The question is which of 15 crystals that contain magnesium reaches a formation energy of -0.49 eV/atom, within 0.10 eV/atom. Each candidate is calculated in turn, with PBE in VASP. The candidates and their volume per atom, as known from earlier calculations, are as follows.

```
candidate	volume per atom (Å³)
MgCd5Te5Se (Cm)	34.8
MgAg2Au (Heusler)	18.0
Mg5Te4S (R3m)	32.0
Mg2AlTl (F-43m)	23.1
Mg5Te3Se2 (R3m)	31.3
MgZnPbN2 (P2/c)	14.6
Mg3Zn2O5 (R-3m)	9.8
Mg3Cd3Te5Se (Cm)	34.1
Mg2ZrHfO6 (R3)	11.8
CaMgGe (half-Heusler)	26.1
MgCo4O5 (R3m)	11.6
LaMg2NbO6 (C2/m)	13.7
LaMg2 (Immm)	28.0
MgZnF4 (Cmmm)	11.8
MgMnSeO (Cm)	15.4
```

Guide for the search: in earlier results for crystals that contain magnesium, the formation energy is mostly higher where the volume per atom is larger.

LaMg2NbO6 is calculated first. The formation energy is -2.80 eV/atom. The last result is too low, so the search moves to a larger volume per atom. Mg5Te4S (32.0 Å³) gives -0.94 eV/atom. The result is too low. Next is a crystal with a larger volume per atom: MgCd5Te5Se, with 34.8 Å³. It gives -0.55 eV/atom. The run for MgCd5Te5Se gives -0.55 eV/atom. The target is met. Total: three runs.